Among 11 crystals of space group Cm, we seek an estimated Vickers hardness of 5.0 GPa, within 0.3 GPa. Each trial is one PET-OMat-S calculation in UPET. From earlier calculations, the candidates have the following values of bulk modulus.

```
candidate	bulk modulus (GPa)
Si3GeSnC	83
Ge3Sn	49
B4PN3	274
Al5InAs5P	66
Al3GaB2As4P2	86
Al4In2P5N	77
AlGa5Sb6	44
Al2GaAsP2	73
AlGa6SbAs6	57
Si7GeSn4	58
Al3Ga3P2N4	133
```

Earlier results for crystals of space group Cm show that a higher bulk modulus mostly goes with a higher estimated Vickers hardness. This guides the choice. We start with Al5InAs5P: 5.7 GPa. The result is above the target, so we move to a lower bulk modulus and take Si7GeSn4, at 58 GPa. Result: 5.2 GPa. This crystal meets the tolerance and ends the search.